**Choosing the share of Te replaced by Se for a wanted lattice parameter c of Bi2Te3 (R3m)**

Question: at which share of Te replaced by Se does the lattice parameter c of Bi2Te3 (R3m) reach 10.421 Å, within 0.040 Å? Calculations with r2SCAN+D3(BJ) in the unnamed plane-wave code answer it. Calculations can be done at 0, 33.3, 66.7, 83.3 and 100 % and at no other settings.

Starting at 33.3 % gives 10.824 Å.

This is above the target. With a single run the direction is unclear, so 83.3 % is tried next: 10.411 Å. The result is within tolerance, which ends the search after two runs.